Here is a search problem. For AlGa2AsP2 (P3m1), at which pressure does the volume per atom come to 20.0 Å³ within 0.1 Å³? The runs use SCAN in GPAW. Keep in mind that results can be obtained for 0, 2, 4 and 6 GPa only, so those are the settings we can check.

We start at 0 GPa. The result is 21.3 Å³.
The value so far is too high. Since pressure lowers the volume per atom, the next setting should be 2 GPa. It gives 20.8 Å³.
From the last two results, a straight line suggests about 5.2 GPa. So we try 6 GPa, the nearest available setting. The result is 20.0 Å³.
That is within the tolerance of the target, so no further runs are needed.